### Share of Ga replaced by Si as a control on the distance to the site's neighbours of Ga2Cu (P4/mmm)

The study seeks the share of Ga replaced by Si at which Ga2Cu (P4/mmm) has a distance to the site's neighbours of 2.6723 Å, within 0.0020 Å. We run PBEsol in GPAW to find it. Runs are available at 0, 6.25, 12.5 and 25 % and at no other setting.

The first run, at 25 %, gives 2.6311 Å. With the first run at an end setting already too low, the search continues in the one direction left open. It tries 12.5 % and obtains 2.6343 Å. The value moves toward the target without reaching it, so the next run goes further, to 6.25 %, and yields 2.6352 Å. The change points the right way but falls short. We go on to 0 % and obtain 2.6731 Å. That meets the target of 2.6723 Å within the tolerance, and the search stops after four runs.